Matching a wanted effective hole mass within crystals of space group R-3m

Which of 9 crystals of space group R-3m has an effective hole mass of 1.8 mₑ, within 0.1 mₑ? The effective hole mass is calculated with LDA in VASP 6.6.1, one candidate at a time.

The band gap of each candidate is known from earlier calculations. The values are listed below.

\begin{tabular}{lr}
\hline
candidate & band gap (eV) \\
\hline
HgCN2 & 0.649 \\
RbKSn2O3 & 0.823 \\
Li5Br2Cl3 & 5.172 \\
ZrGeO4 & 1.793 \\
YInN2 & 1.860 \\
MgCN2 & 3.543 \\
Sr3P2O8 & 5.728 \\
AlBN2 & 2.856 \\
CsPt2Se3 & 0.917 \\
\hline
\end{tabular}

The choice follows a trend seen in earlier results for crystals of space group R-3m. Those with a larger band gap mostly have a larger effective hole mass.

1. We start with Li5Br2Cl3. The calculated effective hole mass is 0.8 mₑ.
2. This lies below the target. We therefore try Sr3P2O8, whose band gap is larger, at 5.728 eV. Its result is 1.8 mₑ.

This is the crystal that was looked for. The search took two runs.